A chosen maximum zone-centre phonon frequency without LO shift sought among crystals of space group P4mm

Calculations with LDA in CP2K, one candidate at a time, look for a maximum zone-centre phonon frequency without LO shift of 178.84 cm⁻¹ within 20.00 cm⁻¹ among 12 crystals of space group P4mm.

From previous calculations, the candidates have the following volumes per atom:

| candidate | volume per atom (Å³) |
|---|---|
| KTi2PC | 20.7 |
| Zn4Te3Se | 24.9 |
| Cd3SnTeSe3 | 24.0 |
| Zn2HgSbP | 22.2 |
| In2SbAs | 25.1 |
| Ni4Te3Se | 18.6 |
| Al2TlPC | 18.8 |
| ZrTiSn2O6 | 13.0 |
| Zn2HgBiP | 23.1 |
| CuSnS2 | 19.1 |
| In2BiSb | 28.1 |
| GaCuO2 | 11.6 |

Among crystals of space group P4mm, those with a larger volume per atom have mostly had a lower maximum zone-centre phonon frequency without LO shift in earlier results, which guides the search.

For In2BiSb, the first candidate, maximum zone-centre phonon frequency without LO shift is 138.72 cm⁻¹. Since the target is undershot, the next candidate is In2SbAs, whose volume per atom is smaller at 25.1 Å³, and it returns 167.06 cm⁻¹. This crystal is the one looked for, and the search ends here.